We want to know at which biaxial strain in the (11-20) plane the minimum direct gap of CdTe (wurtzite) comes to 1.006 eV, allowing a deviation of 0.020 eV. Calculations with r2SCAN in the unnamed plane-wave code give the answer. Calculations are available at 0, +1, +2 and +3 % and at no other settings.

The search begins with a run at 0 %, which gives 1.211 eV.
The first run used a setting at one end of the range, and its value came out too high. Only settings on one side remain, so the next run uses +2 %. It gives 1.007 eV.
This meets the tolerance, and the search finishes.